Sought here is the pressure at which YGaIn2N4 (Pm) attains a band gap of 1.715 eV, within 0.009 eV, as calculated with GLLB-SC in GPAW. Structural relaxation preceded the calculations and was done with r2SCAN. For this search, the permitted settings are 0, 1.5, 3 and 6 GPa and no others.

The first run, at 0 GPa, gives 1.669 eV. A value that is too low, from a first run at an extreme setting, leaves settings on one side only. Next in line was 3 GPa, which gave 1.761 eV.

A straight line through the last two runs reaches the target at about 1.5 GPa. The nearest available setting is 1.5 GPa, which gives 1.713 eV. That is close enough to 1.715 eV, so the search stops after three runs.